## Search for the pressure that sets the mean nearest-neighbour distance of WMo6C7 (P-6m2)

For WMo6C7 (P-6m2), the pressure is sought at which the mean nearest-neighbour distance equals 2.1884 Å to within 0.0006 Å. Each run uses revTPSS in VASP. Calculations are available only at 0, 2, 4 and 6 GPa.

The search begins at 0 GPa, with a result of 2.1923 Å. The value so far is too high. Since pressure usually brings the atoms closer together, the next setting is 2 GPa, which gives 2.1884 Å. The result lies within the tolerance, so the search stops here.